At what biaxial strain in the (010) plane is the in-plane stress of Ni2Pd (Immm) 2.0 GPa, to within 0.2 GPa? We find out with SevenNet-l3i5 calculations in SevenNet 0.13.0. Runs are possible only at -2, -1, +1 and +2 %.

The first run, at -2 %, gives -2.7 GPa.
The value so far is too low. Since more stretching needs more tensile stress, the next run uses -1 %. It gives -1.3 GPa.
The linear estimate from the last two runs is about +1.4 %. We run at +1 %, the closest available setting, and get 1.0 GPa.
By a straight line through the two latest runs, the target falls at about +1.9 %. The closest setting, +2 %, yields 1.9 GPa.
The result is close enough to the target of 2.0 GPa. The search stops here.

All runs described above appear here in the order of their execution.

| strain (%) | in-plane stress (GPa) |
|---|---|
| -2 | -2.7 |
| -1 | -1.3 |
| 1 | 1.0 |
| 2 | 1.9 |